Calculations with PET-OMat-S in UPET 0.3.1 were used to find at which biaxial strain in the (0001) plane the mean nearest-neighbour distance of Zn3TeSeS (P3m1) came to 2.452 Å, within 0.001 Å. Only -1.5, -0.75, 0, +0.75 and +1.5 % were available as settings for the runs.

The search began at 0 %, which gave 2.458 Å. The last value was too high. The next setting, -1.5 %, was taken from the side indicated by the fact that stretching a crystal usually moves its atoms apart, and the run gave 2.445 Å. From the last two runs, a linear estimate placed the target near -0.69 %. The closest setting that could be used was -0.75 %, where the value was 2.452 Å. The result matched the target of 2.452 Å within the tolerance, and no further runs were made.